Using PET-OMat-S in UPET, we calculate the substitution energy of 11 gold-doped crystals one at a time until one lies within 0.300 eV of -1.253 eV. For each candidate the distance to the site's neighbours is already known from previous calculations, as shown below.

| candidate | crystal structure | defect | mean distance to neighbours (Å) |
|---|---|---|---|
| CdZnS2 | R3m | Au-doped, cell of 28 atoms | 2.5446 |
| NbCo2 | cubic Laves | Au-doped, cell of 24 atoms | 2.4940 |
| MgSiN2 | R-3m | Au-doped, cell of 28 atoms | 2.2973 |
| Mg14ZnGa | Amm2 | Au-doped, cell of 32 atoms | 3.0556 |
| TaCo4Mo | F-43m | Au-doped, cell of 24 atoms | 2.4756 |
| Pt2SiGe | Pm | Au-doped, cell of 32 atoms | 2.7688 |
| Si | diamond | Au-doped, cell of 54 atoms | 2.4219 |
| ZnBeSe2 | I-42d | Au-doped, cell of 32 atoms | 2.5775 |
| Nb3Ir | Pm-3n | Au-doped, cell of 32 atoms | 2.9348 |
| Pd | fcc | Au-doped, cell of 27 atoms | 2.8061 |
| MgZnO2 | Pmmm | Au-doped, cell of 48 atoms | 2.3020 |

For gold-doped crystals, earlier results link a larger distance to the site's neighbours to a lower substitution energy in most cases. The choice of candidates follows this rule.

The first candidate is Au-doped Pt2SiGe. Its substitution energy comes out as 1.442 eV.

The value is too high. Au-doped Mg14ZnGa, with a larger distance to the site's neighbours of 3.0556 Å, comes next and gives -1.252 eV.

The search ends with this crystal, which meets the target after two runs.